How I found the share of Ca replaced by Sr for a chosen density in CaS (rock salt)

I searched for the share of Ca replaced by Sr at which the density of CaS (rock salt) comes to 2.9 g/cm³, with a tolerance of 0.1 g/cm³, running PBEsol in VASP. My runs are limited to 0, 25, 50, 75 and 100 %, with nothing in between.

At 75 % the first calculation gives 3.5 g/cm³.

That is too high, and one run doesn't tell me which way to go, so I made a second run at 100 %. It gives 3.7 g/cm³.

From a linear estimate on the last two runs, the target should be at about 0 %. I went with 0 %, the nearest option, and it gives 2.7 g/cm³.

The straight line through the last two results hits the target around 20 %. The closest setting is 25 %, and that gives 3.0 g/cm³.

That is within the tolerance, so I stopped there.

Here are all the runs I just described, in the order I made them:

```
share replaced (%)  density (g/cm³)
75                              3.5
100                             3.7
0                               2.7
25                              3.0
```